Screening crystals of three elements for a prescribed minimum direct gap

This search goes through 11 crystals of three elements to find a minimum direct gap of 1.721 eV within 0.100 eV. The calculations use LDA in Quantum ESPRESSO, one candidate at a time. All crystal structures had previously been relaxed using PBE.

The mean atomic mass of each candidate is already known and is listed below.

```
candidate	structure	mean atomic mass (u)
BaSnO3	cubic perovskite	60.81
MgCd2O3	P-3m1	49.52
HfZnO3	R3c	58.37
TaBiSe4	I4_1/a	117.64
AlGa2P3	Imm2	43.23
Ga2AsP	R3m	61.34
TiGe3O8	C2/m	32.81
Cs2PtBr6	Fm-3m	104.48
YInTe3	Cc	117.31
BaTiO3	R3m	46.64
Na3NbO8	I-42m	24.16
```

Earlier results are available for crystals of three elements. They show that the minimum direct gap mostly falls as the mean atomic mass rises, so a higher mean atomic mass points to a smaller minimum direct gap. This guides the selection.

Starting with Ga2AsP, the result is 0.520 eV. Since the value is too low, Na3NbO8 is taken next for its lower mean atomic mass of 24.16 u. The result is 2.617 eV. The last two results, joined by a straight line, point to a mean atomic mass of about 40.05 u. AlGa2P3 is nearest among those left (43.23 u) and gives 1.766 eV. This crystal is the one that was sought. Its value matches the target of 1.721 eV within the tolerance.